We require the biaxial strain in the (0001) plane that brings the mean nearest-neighbour distance of C (P6_3/mmc) to 1.430 Å (tolerance 0.001 Å). Runs were made with VASP 6.6.1 at the rev-vdW-DF2 level. Only the settings 0, +0.5, +1 and +1.5 % are available for calculation.

The initial run was made at 0 % and gave 1.424 Å.

With the current result too low, the search moves to +0.5 %, because stretching a crystal usually moves its atoms apart. The new value is 1.431 Å. That lies within tolerance, and no further runs are needed.